There are 8 crystals of space group Fmm2 to choose from. The aim is a mean nearest-neighbour distance of 2.229 Å, within 0.020 Å. Candidates are calculated one after the other with PBE+D3(BJ) in CP2K.

We already know the mean atomic mass of all candidates. It is listed below.

| candidate | mean atomic mass (u) |
|---|---|
| GaIn3Sb2P2 | 89.96 |
| Ga3InSb2P2 | 78.68 |
| MgZn3Se2S2 | 55.31 |
| ZnAl2P2I2 | 62.16 |
| Li3PSe2S2 | 34.23 |
| Al2GaInSb2As2 | 78.98 |
| Sr4BiSb | 113.54 |
| Ag2AuSn3 | 128.14 |

Among crystals of space group Fmm2, a higher mean atomic mass mostly goes with a larger mean nearest-neighbour distance. We use this to guide the search.

1. First, Ga3InSb2P2 is calculated. Its mean nearest-neighbour distance is 2.493 Å.
2. Too high. We move to a lower mean atomic mass and select MgZn3Se2S2, with 55.31 u. There the value is 2.391 Å.
3. The result lies above the target. We therefore turn to a crystal with a lower mean atomic mass: Li3PSe2S2, at 34.23 u. Its value is 2.238 Å.

The result matches the target of 2.229 Å. This crystal is the one sought.